### Selecting from crystals of space group Pmm2 that contain aluminium by density of states near the Fermi level

This entry records a search among 10 crystals of space group Pmm2 that contain aluminium for one with a density of states near the Fermi level of 0.90 states/eV per atom, within 0.02 states/eV per atom. Candidates are calculated one after another with PBEsol, using VASP. For reference, the table below lists the mean nearest-neighbour distance of every candidate from previous calculations.

| candidate | mean nearest-neighbour distance (Å) |
|---|---|
| Ti2TaAl5 | 2.7360 |
| AlBAsN | 1.8157 |
| AlBSbAs | 2.2858 |
| Sc2AlAuGe2 | 2.6466 |
| LiAlSn2O6 | 1.9498 |
| Al5NiRh2 | 2.4983 |
| AlCu6Ge | 2.5593 |
| AlInAsN | 2.1385 |
| Al3InSb4 | 2.7316 |
| ZrHf2Al | 3.0122 |

For crystals of space group Pmm2 that contain aluminium, previous results suggest that the density of states near the Fermi level is mostly higher when the mean nearest-neighbour distance is larger, and the candidates are chosen with this in mind.

The first calculation, for Al3InSb4, gives a density of states near the Fermi level of 0.62 states/eV per atom. The value is below the target. The next candidate has a larger mean nearest-neighbour distance: ZrHf2Al, at 3.0122 Å, which gives 0.89 states/eV per atom. With this result the crystal sought has been found, and the search ends.